## Finding a crystal with the right ionisation energy among films that contain silicon

Here there are 12 films that contain silicon, and the goal is the one whose ionisation energy comes to 4.91 eV, within 0.10 eV. Each candidate is calculated separately with LDA, using SIESTA 5.4.2. The crystal structures were relaxed beforehand with PBEsol, and these calculations start from those structures. The earlier calculations give us the band gap of every candidate, as the table shows:

```
candidate       crystal structure                     film  band gap (eV)
Si3Ge(11-20)                 P3m1          7.7 Å, H-capped            1.6
TiPdSi2(010)               Pmc2_1                    4.8 Å            0.2
SiGeP2(010)                    Cm                    3.5 Å            0.5
HfSiC2(11-20)                 R3m                    8.2 Å            0.7
SiGe5C6(10-10)               P31m                    4.8 Å            0.2
MgSiO3(100)                  C2/m                   20.7 Å            3.1
Si2GeSn(11-20)               P3m1          4.1 Å, H-capped            2.8
Y2Si2O7(110)                 C2/m                   16.1 Å            4.3
CaMg3Si2(111)                   –  15 Å, Ca at the surface            0.5
Si5Ge(100)                  I-4m2          7.8 Å, H-capped            1.1
Si5Sn(010)                   Imm2          5.9 Å, H-capped            1.1
Si3Sn(11-20)                 P3m1          8.0 Å, H-capped            1.5
```

So, going by earlier results for films that contain silicon, a larger band gap mostly means a higher ionisation energy, and that is how the candidate is chosen. Our first pick is Si5Sn(010). It comes out at 4.47 eV. The value is too low. The next choice is therefore Si3Sn(11-20), which has a larger band gap of 1.5 eV, and its result is 4.84 eV. With that result, close to 4.91 eV, this crystal is the one the search was looking for.